Among 8 crystals of space group P2_1/c, a crystal is sought whose minimum direct gap is 2.93 eV, to within 0.08 eV. For this purpose the minimum direct gap is calculated candidate by candidate with MS2 using VASP 6.6.1. Relaxation of the crystal structures had been carried out with r2SCAN before the present calculations were made. Values of the mean atomic mass, known beforehand for every candidate, are collected in the following table.

```
candidate,mean atomic mass (u)
SiPb2Se4,108.3
SrBiO3,68.9
TaNO,70.3
CaBiO3,59.4
YTaO4,55.6
NaSb,72.4
TaSN,75.7
ScTaO4,48.3
```

In earlier results for crystals of space group P2_1/c, the minimum direct gap mostly falls as the mean atomic mass rises, a higher mean atomic mass going with a smaller minimum direct gap. This trend guides the selection.

The first candidate is NaSb, for which a minimum direct gap of 0.82 eV is obtained. To raise the result, a crystal with a lower mean atomic mass is required, and YTaO4, with 55.6 u, is selected. It gives 2.90 eV. The result lies within the tolerance of the target, so this is the crystal that was looked for, and the search is concluded after two runs.